We want the density of MgCdTe2 (R3m) at 4.87 g/cm³, within 0.01 g/cm³, and need the biaxial strain in the (0001) plane that gets us there. Method: PBEsol, program: VASP 6.6.1. The available settings are limited to -3, -2, -1 and 0 %, and the answer must be sought among these.

Run 1 at 0 % gives 4.81 g/cm³. The value so far is too low. Since stretching a crystal usually lowers its density, the next run uses -1 %, which gives 4.87 g/cm³. That matches 4.87 g/cm³ within the tolerance. Search finished.